The question was at which biaxial strain in the (0001) plane the density of HfMoCN (P3m1) reaches 10.84 g/cm³, within 0.03 g/cm³. We answered it with r2SCAN calculations in VASP. Calculations could be set up at -3.6, -2.4, -1.2 and 0 % and at no other settings.

We started at 0 %, which gave 10.77 g/cm³. Because stretching a crystal usually lowers its density and the last result was too low, the next setting followed directly: −1.2 %. Its run gave 10.93 g/cm³. Results for −1.2 % and 0 %, two neighbouring settings, enclosed the target of 10.84 g/cm³. Both lay outside the tolerance, so the search stopped without a match. Of the two, 0 % was closer with 10.77 g/cm³, and a linear estimate put the target at about −0.5 %.